We want the biaxial strain in the (010) plane at which the net spin moment per atom of GaFe4Os2Sn (Amm2) comes to 1.19 μB, give or take 0.01 μB, and we are finding it with PBEsol in VASP. For now, the set of settings we can run is limited to -2.4, -1.2, 0, +1.2 and +2.4 %.

First up is the run at +1.2 %, which gives 1.22 μB.

Too high so far. To see which way the value moves, we ran a second point at 0 % and got 1.19 μB. The target is reached at 0 %, with a result of 1.19 μB. In all, the search needed two runs.